Search among crystals that contain germanium for a target band gap

The aim was to find which of 14 crystals that contain germanium had a band gap of 0.99 eV, within 0.10 eV. The band gap was calculated with LDA in GPAW for one candidate at a time. The calculations used structures that had previously been relaxed with PBEsol. For all candidates, the mean atomic mass was available beforehand. The values are listed below.

| candidate | structure | mean atomic mass (u) |
|---|---|---|
| SiGeO4 | F-43m | 27 |
| MgZnGe2O4 | Pm | 37 |
| Si3Ge4Sn | P3m1 | 62 |
| GeO2 | P6_222 | 35 |
| Ta3Nb3Ge2 | R32 | 121 |
| Hf4Si2GeSnO16 | P-4m2 | 51 |
| GeSnO2 | P4mm | 56 |
| TiCoGe | P-62m | 60 |
| Mn2CoGe | F-43m | 60 |
| Ge3SnO8 | Pmmm | 39 |
| InGeSbS4 | I-4m2 | 62 |
| Ge2SnO6 | C222 | 40 |
| SiGeS4 | I-4 | 38 |
| Mg2Ag4Ge2Te7S | P1 | 97 |

Earlier work on crystals that contain germanium had shown a general tendency for a higher mean atomic mass to accompany a smaller band gap, and the search followed this tendency. Mn2CoGe was calculated first, and its band gap was found to be 0.00 eV. The value lay below the target, so the search moved to a lower mean atomic mass. For Ge3SnO8, with 39 u, the calculation gave 0.97 eV. The value agreed with the target of 0.99 eV, so this crystal was taken as the one sought.